The aim is to find, among 9 crystals of space group P3_121 that contain oxygen, a crystal whose band gap equals 5.6 eV to within 0.2 eV. Candidates are evaluated successively by PBEsol calculations with VASP 6.6.1. Previously calculated values of the volume per atom are available for all candidates and are reported in the table that follows.

| candidate | volume per atom (Å³) |
|---|---|
| CO2 | 7.171 |
| BaCoO2 | 15.968 |
| AlNO4 | 9.820 |
| Ga2O3 | 13.299 |
| AlPO4 | 13.200 |
| InNO4 | 9.917 |
| AlSbO4 | 15.341 |
| BPO4 | 9.686 |
| AlBiO4 | 15.329 |

The choice of the next candidate is informed by earlier results for crystals of space group P3_121 that contain oxygen, in which the band gap tends to be smaller where the volume per atom is larger. The search starts with CO2, which gives 6.1 eV. This result is too high, so a crystal with a larger volume per atom is chosen next: AlNO4, with a volume per atom of 9.820 Å³. It gives 5.5 eV. This crystal is therefore the one sought, and the search ends after two runs.